Find, among 11 crystals that contain gallium, one with an effective electron mass of 0.097 mₑ within 0.010 mₑ. Each candidate is calculated in turn with r2SCAN in the unnamed code.

Start from minimum direct gap, known for each candidate from earlier calculations.

| candidate | structure | minimum direct gap (eV) |
|---|---|---|
| MgAlGaSe4 | I-4 | 2.9 |
| ScGaAs2O8 | P-4 | 4.8 |
| AlGa3InN5 | R3m | 1.2 |
| Zn3GaInO6 | R3m | 1.6 |
| AlGaAu2O4 | R-3m | 2.2 |
| LiGaS2 | I-42d | 3.6 |
| AlGaCu2Te2Se2 | C2 | 0.9 |
| Ga4C3 | R-3m | 1.5 |
| Ga2Cu2Se3S | C2 | 0.7 |
| Ga4GeSb2Se | I-42m | 0.3 |
| ScGa5N6 | P3m1 | 2.5 |

Earlier results for crystals that contain gallium show that a larger minimum direct gap mostly goes with a larger effective electron mass. This guides the choice.

Calculating Ga4GeSb2Se first yields an effective electron mass of 0.028 mₑ. Too low, so the next pick has a larger minimum direct gap: Ga2Cu2Se3S, 0.7 eV, giving 0.101 mₑ. This is the one looked for. It agrees with 0.097 mₑ within the tolerance.